The target is a surface energy of 0.444 J/m², within 0.100 J/m². There are 8 films with (10-10) faces to choose from. Candidates are calculated one by one, using r2SCAN in VASP 6.6.1.

For each candidate, the mean nearest-neighbour distance has already been calculated. The values are collected below.

| candidate | crystal structure | film | mean nearest-neighbour distance (Å) |
|---|---|---|---|
| Zr2TaC3(10-10) | P-3m1 | 5.6 Å | 2.1104 |
| TaN(10-10) | P-62m | 16.5 Å | 2.0836 |
| BaMg2(10-10) | P6_3/mmc | 5.7 Å | 3.2772 |
| AlInAs2(10-10) | P-3m1 | 6.7 Å | 2.6530 |
| NbW2(10-10) | CdI2 type | 11.7 Å | 2.6548 |
| HfTiN2(10-10) | P-3m1 | 3.6 Å | 2.0242 |
| KAgBr2(10-10) | P-3m1 | 11.0 Å | 2.9402 |
| PtTe(10-10) | NiAs type | 11.0 Å | 2.7748 |

Earlier results cover films with (10-10) faces. In them, the surface energy is mostly lower where the mean nearest-neighbour distance is larger. This helps decide which candidate to try.

Start with Zr2TaC3(10-10). The calculation gives 3.419 J/m².

The value is too high. The next crystal, PtTe(10-10), has a larger mean nearest-neighbour distance: 2.7748 Å. It gives 0.387 J/m².

The search ends here. This crystal is the one sought.